Screening films that contain caesium for a crystal with a given ionisation energy

Which of 8 films that contain caesium has an ionisation energy of 6.5 eV, within 0.1 eV? We calculate the ionisation energy one candidate at a time with PBEsol in VASP. We start from the band gap of each candidate, known from earlier calculations:

| candidate | crystal structure | film | band gap (eV) |
|---|---|---|---|
| CsAuO(100) | Cmcm | 11.6 Å | 1.3 |
| Cs2NaScI6(110) | Fm-3m | 16.8 Å | 2.1 |
| CsHClF(010) | Ima2 | 3.4 Å | 5.0 |
| CsKSe(110) | half-Heusler | 5.7 Å | 1.8 |
| Cs2Te(001) | Pnma | 5.7 Å | 1.5 |
| Cs2PtF6(110) | Fm-3m | 9.5 Å | 2.4 |
| CsInSe3(010) | P2_1/c | 11.8 Å | 1.6 |
| Cs2SnBr6(111) | Fm-3m | 12.5 Å | 1.5 |

Earlier results for films that contain caesium point to a trend. A larger band gap mostly comes with a higher ionisation energy, so we pick candidates accordingly.

1. The first candidate is CsAuO(100), with an ionisation energy of 2.9 eV.
2. Because the result is too low, CsHClF(010) is calculated next. Its band gap of 5.0 eV is larger, and it yields 6.6 eV.

That matches the target within the tolerance. This crystal is the one we were looking for.